The band gap of MgGeN2 (Pna2_1) should come to 4.0 eV, within 0.1 eV. The question is which share of Ge replaced by Si achieves this, and LDA calculations in VASP 6.6.1 settle it. The calculations could be run only at 0, 25, 50, 75 and 100 %.

A first run at 0 % returns 3.0 eV.
The first run sat at one end of the range of settings, and its result came out too low. That leaves settings on one side only. The next run, at 25 %, gives 3.3 eV.
Drawing a straight line through the last two results points to about 83 %. The closest setting we can use is 75 %. It gives 3.9 eV.
That is within the tolerance, so the search ends here.

The table that follows sums up the runs, from first to last.

| share replaced (%) | band gap (eV) |
|---|---|
| 0 | 3.0 |
| 25 | 3.3 |
| 75 | 3.9 |